Calculations with MACE-MPA-0 in MACE 0.3.16 are used to answer one question: at which biaxial strain in the (0001) plane does Ga2O3 (R-3c) reach a mean nearest-neighbour distance of 1.933 Å, within 0.002 Å? The choice is restricted. Runs are possible at -1.6, -0.8, 0, +0.8 and +1.6 %, and not at values in between.

The search begins at +0.8 %, and this run gives 1.958 Å.

Here the result is too high. Since stretching a crystal usually moves its atoms apart, we can tell where to look rather than guess. The next run uses 0 %, and it yields 1.949 Å.

Following the straight line through the last two runs leads to about -1.42 %. So the next run is at -1.6 %, which yields 1.933 Å.

That is close enough to 1.933 Å, and we can stop here.

Here are all the runs from this text, set out in order. The first row is the first run made.

```
strain (%)  mean nearest-neighbour distance (Å)
0.8                                       1.958
0                                         1.949
-1.6                                      1.933
```